**Share of B replaced by Ga and the mean nearest-neighbour distance of BAs (zinc blende)**

The target was a mean nearest-neighbour distance of 2.164 Å, within 0.020 Å, for BAs (zinc blende), to be reached by choosing the share of B replaced by Ga. The calculations were done with r2SCAN in GPAW. No runs were possible at settings other than 0, 25, 50, 75 and 100 %.

The starting point was 100 %, where the value came out as 2.459 Å. Because the first run had already used an extreme setting and its value was too high, the search could only move in one direction. The next run used 50 %, which gave 2.219 Å. Continuing the same way, the next run was made at 25 %, giving 2.157 Å. The result matched the target of 2.164 Å within the tolerance, and no further runs were made. An interpolation between the results placed exactly 2.164 Å at about 27.8 %.